The target is a volume per atom of 17.6 Å³ for BeSe (wurtzite), with a tolerance of 0.1 Å³. The setting varied is biaxial strain in the (0001) plane. Each run is a MACE-MPA-0 calculation in MACE. Runs are available only at -3, -1.5, 0, +1.5 and +3 %.

The first run, at 0 %, gives 17.9 Å³.

The last result was too high. The choice of the next setting follows from the fact that stretching a crystal usually gives it more volume. That setting is −1.5 %. It yields 17.5 Å³.

The search ends here, after two runs. The result is within the tolerance.

Interpolation between the runs puts an exact value of 17.6 Å³ at about −1.12 %.